## Adjusting the pressure to obtain a chosen mean nearest-neighbour distance for CrAl3O6 (R3)

This part of the report searches for the pressure that gives CrAl3O6 (R3) a mean nearest-neighbour distance of 1.8849 Å, within 0.0008 Å, based on calculations with PET-OMat-S in UPET 0.3.1. Only the settings 0, 1.5, 3 and 6 GPa were available for the runs.

At 6 GPa, the first calculation gives 1.8729 Å.

It is known that pressure usually brings the atoms closer together. As the current value was too low, this pointed towards 1.5 GPa, and that run returned 1.8847 Å. This is close enough to the target of 1.8849 Å, so the search ended after two runs.